**Finding a crystal with a chosen maximum zone-centre phonon frequency without LO shift among crystals of two elements**

We have 12 crystals of two elements and want the one whose maximum zone-centre phonon frequency without LO shift is 318 cm⁻¹, give or take 20 cm⁻¹. Each candidate is calculated separately with LDA in Quantum ESPRESSO. From earlier calculations we already know the mean nearest-neighbour distance of each candidate:

```
candidate           mean nearest-neighbour distance (Å)
Li2Au (I4/mcm)                                   2.6293
ZrO2 (P4_2/nmc)                                  2.0710
Cd3Pd2 (P-3m1)                                   2.6812
MnSi (CsCl type)                                 2.3769
ZrHg3 (Cu3Au type)                               3.0552
HfN (rock salt)                                  2.2332
TiN (zinc blende)                                1.9553
TiSi2 (fluorite)                                 2.5231
MgH2 (rutile)                                    1.9049
AlIr (CsCl type)                                 2.5727
CoAs (NiAs type)                                 2.3596
BSb (zinc blende)                                2.2470
```

Among crystals of two elements, a larger mean nearest-neighbour distance has mostly gone together with a lower maximum zone-centre phonon frequency without LO shift in earlier results, and we can use that to pick candidates. Starting with HfN, the result is 522 cm⁻¹. Too high. A larger mean nearest-neighbour distance should help, so MnSi is next, with a mean nearest-neighbour distance of 2.3769 Å, and it gives 365 cm⁻¹. We are above the target, so I chose TiSi2, which has a larger mean nearest-neighbour distance (2.5231 Å). The calculation gives 315 cm⁻¹. So this crystal is the one, found after three runs.